### Selection of a crystal from crystals that contain arsenic by its minimum direct gap

The question is which of 13 crystals that contain arsenic has a minimum direct gap of 0.566 eV, within 0.050 eV. The minimum direct gap is calculated with rSCAN in VASP, one candidate at a time. The geometries come from a prior relaxation with PBE.

The mean atomic mass is available for all candidates. The table shows it.

| candidate | mean atomic mass (u) |
|---|---|
| Y4AsClO4 (P2/m) | 53 |
| AlGaIn2As4 (Pm) | 78 |
| AlGaIn2As4 (R3m) | 78 |
| Al3SbAs2 (I-4m2) | 59 |
| Al2SbAs (R3m) | 63 |
| Al6Sb3AsP2 (Cm) | 55 |
| Al3Ga2As5 (I-4m2) | 60 |
| AlGa4As4P (Cm) | 64 |
| Al4Sb3As (P3m1) | 69 |
| Al2Ga3As5 (Imm2) | 64 |
| Ga4InAs4P (Cm) | 72 |
| Cs2CuAsCl6 (Fm-3m) | 62 |
| Al2In3BAs6 (Cm) | 72 |

For crystals that contain arsenic, earlier results link the mean atomic mass to the minimum direct gap. A higher mean atomic mass mostly means a smaller minimum direct gap. Candidates are chosen accordingly.

The first calculation is for Y4AsClO4. The result is 1.536 eV. The value lies above the target. So the next candidate should have a higher mean atomic mass. Al4Sb3As is chosen, at 69 u. Its result is 0.564 eV. Its value meets the target of 0.566 eV within the tolerance. The search stops with this crystal.